For Ge6SnTe6Se (Cm), the strain along [100] under uniaxial stress is sought at which the mean nearest-neighbour distance equals 2.8131 Å within a tolerance of 0.0009 Å. The mean nearest-neighbour distance is calculated with PBE using CP2K. Calculations are available only at 0, +1.5, +3 and +4.5 %.

At 0 %, the starting point, the calculation gives 2.8262 Å.

A value that is too high at the very edge of the range leaves only one direction open. Accordingly, +3 % is tried next, with a result of 2.8133 Å.

This is within the tolerance of the target, and the search ends here.